Task: find the biaxial strain in the (001) plane that gave YSc2InN4 (P4/mmm) a band gap of 0.670 eV, to within 0.020 eV. The calculations were done with r2SCAN in VASP. Calculations were limited to the settings -1, 0, +1 and +2 %.

The search started with a run at 0 %, which gave 0.712 eV. As the first value was too high and its trend unknown, a second run was made at +2 %, which gave 0.508 eV.

The target lay between the results at 0 % and +2 %, so the next run was made at +1 %, between the two. It gave 0.621 eV. No setting met the target. The results for 0 % and +1 %, two neighbouring settings, bracketed 0.670 eV, but both lay outside the tolerance. The nearest was 0 % at 0.712 eV, and linear interpolation between them put the target at roughly +0.5 %.